Tuning the lattice parameter c of In2SbAs (P3m1) through the share of As replaced by P

The question addressed by these PET-OMAD-S calculations in UPET 0.3.1 is at which share of As replaced by P the lattice parameter c of In2SbAs (P3m1) equals 7.282 Å, within a tolerance of 0.005 Å. Runs can be performed at 0, 25, 50, 75 and 100 %, and at no settings in between.

We start at 0 %, where the calculation yields 7.340 Å.

The opening run sat at one end of the available settings, and the value it produced was too high. The remaining candidates all lie on one side, so 50 % comes next. Its result is 7.283 Å. The result lies within the tolerance, and the search is complete after two runs.